The task is to identify which of 14 crystals that contain manganese has a maximum atomic spin moment within 0.06 μB of 3.93 μB, calculating the maximum atomic spin moment with PBEsol in SIESTA for one candidate at a time. Earlier calculations already provide the density of states near the Fermi level for each candidate. These values are:

| candidate | structure | DOS within 0.2 eV of the Fermi level (states/eV per atom) |
|---|---|---|
| MnAu4 | I4/m | 0.299 |
| MnCo | CsCl type | 0.884 |
| MnCoSn4 | I422 | 0.726 |
| MnFe3 | P4/mmm | 0.983 |
| Mn5Ni4Pt | P4/mmm | 0.637 |
| SrMnAgAs2 | I-4m2 | 0.251 |
| MnZnO2 | I4_1/amd | 0.091 |
| MnCoSn | P6_3/mmc | 0.786 |
| Mn2CdCuSb2 | R3m | 0.488 |
| Mn4Co3Pt | P4/mmm | 0.739 |
| MnSb | NiAs type | 0.634 |
| MnNiSb | half-Heusler | 0.244 |
| Mn3Zn2Au | Cmmm | 0.811 |
| MnNiSn | P6_3/mmc | 0.682 |

Earlier results show a trend for crystals that contain manganese. Those whose density of states near the Fermi level is higher mostly have a smaller maximum atomic spin moment, and this guides the selection. We start with MnAu4: 4.06 μB. Since the value is above the target, the next candidate has a higher density of states near the Fermi level: Mn2CdCuSb2 at 0.488 states/eV per atom, giving 3.97 μB. This crystal meets the target of 3.93 μB, and the search stops here.